For Sc2InN3 (P-3m1), the pressure giving a lattice parameter a of 3.2436 Å within 0.0010 Å is located by calculations with PET-OMat-S in UPET. Runs can be performed at 0, 1.5, 3 and 4.5 GPa, and at no other setting.

Starting at 4.5 GPa, the calculation returns 3.2281 Å.

It is known that pressure usually shortens the lattice parameters. As the value was too low, the search moved to 3 GPa, and the result was 3.2359 Å.

From a straight line through the two latest runs, the target lies at about 1.5 GPa. The nearest setting available is 1.5 GPa. It gives 3.2441 Å.

This lies within the tolerance of the target value, and the search ends here.

For reference, the runs are tabulated below in the order in which they were made.

```
pressure (GPa)   a (Å)
4.5             3.2281
3               3.2359
1.5             3.2441
```